The density of LaNi5 (P6/mmm) was to be brought to 8.379 g/cm³, within 0.030 g/cm³, by choosing the share of Ni replaced by Cu. Each run used PET-OMat-S in UPET. Runs were possible only at 0, 40, 60, 80 and 100 %.

At 100 %, the first run gave 7.960 g/cm³. Since the opening run sat at the edge of the available settings and came out too low, only one direction was left to search. 80 % followed and returned 8.099 g/cm³. A straight line through the two latest runs gave about 40 % for the target, so the next run was at 40 %, the closest available. It gave 8.297 g/cm³. The result moved toward the target but fell short. A run further on, at 0 %, gave 8.426 g/cm³. Results for the neighbouring settings 0 % and 40 % fell on either side of 8.379 g/cm³, both outside the tolerance, so no setting was found. Interpolating linearly gave about 15 %. The closest run was 0 %, with 8.426 g/cm³.